For Al5Cu3AgAu (Cm), the density should reach 6.70 g/cm³, give or take 0.01 g/cm³. The setting varied is the biaxial strain in the (100) plane, and each run uses PBE in GPAW 26.7.0. Runs are available only at the following settings: -3, -2, -1 and 0 %.

At −3 %, the starting point, the result is 6.96 g/cm³.

Going to −2 % is the natural next step, because the value is too high and stretching a crystal usually lowers its density. The run at −2 % gives 6.87 g/cm³.

Drawing a straight line through the last two results puts the target near −0.1 %. The closest setting on offer is 0 %, and it gives 6.70 g/cm³.

That falls within the tolerance, which completes the search in three runs.